## Finding the share of S replaced by Te that gives NbW3Se4S4 (single layer) a chosen lattice parameter b

At what share of S replaced by Te does the lattice parameter b of NbW3Se4S4 (single layer) reach 11.239 Å, to within 0.030 Å? We answer this with calculations using PBEsol in GPAW 26.7.0. Only the settings 0, 25, 50, 75 and 100 % are open to calculation, and no values in between can be tried.

Our first calculation is made at 100 %. It gives 11.770 Å.

Starting at an end of the range gave a value that was too high. That leaves a single direction to search in, and the next choice is 75 %. It yields 11.636 Å.

The last two points, joined by a straight line, reach the target at about 1 %. At 0 %, the nearest setting, the result is 11.251 Å.

This meets the tolerance, and no further runs are needed.